Exercise: which of 10 crystals with the rutile structure has a volume per atom of 29.17 Å³, within 1.00 Å³? The volume per atom is calculated with PBE in the unnamed code, one candidate at a time.

The mean atomic mass is known in advance for each crystal. Here are the values.

```
candidate  mean atomic mass (u)
Sn2I                      121.4
Na2Cd                      52.8
TiTe2                     101.0
ZnF2                       34.5
SnTe2                     124.6
Ni2C                       43.1
SnS2                       60.9
TaSe2                     113.0
FeNi2                      57.7
SnSe2                      92.2
```

What do earlier results tell us? For crystals with the rutile structure, the volume per atom is mostly larger when the mean atomic mass is higher. We pick candidates with this in mind.

Start with SnS2. Its volume per atom is 24.39 Å³.

The result lies below the target. So we turn to SnSe2, which has a higher mean atomic mass of 92.2 u. Its value is 28.90 Å³.

The calculation for SnSe2 gives 28.90 Å³, within the tolerance. The answer is SnSe2, found after two runs.